The aim of this part was to find the shear strain between [100] and [001] at which the band gap of BaSrZr2O6 (P4/mmm) reached 3.118 eV, within 0.020 eV. To answer this, calculations were run with LDA in VASP. Before these calculations, all structures had been relaxed with PBEsol. Calculations could be done only for the settings 0, +2.25, +4.5 and +6.75 %, and no values between or beyond these were available.

I started at 0 %, which gave 3.155 eV.
Since the first run had been at the end of the available settings and its value was too high, the remaining candidates all lay on one side. Running +4.5 % next gave 2.978 eV.
The target was enclosed by the runs at 0 % and +4.5 %. A run at +2.25 %, between them, gave 3.070 eV.
The search stopped with no setting inside the tolerance. Between the neighbouring settings 0 % and +2.25 % the result passed 3.118 eV, but neither point was near enough. The closest was 0 %, which gave 3.155 eV. Drawing a straight line between the two results gave roughly +1.0 % for the target.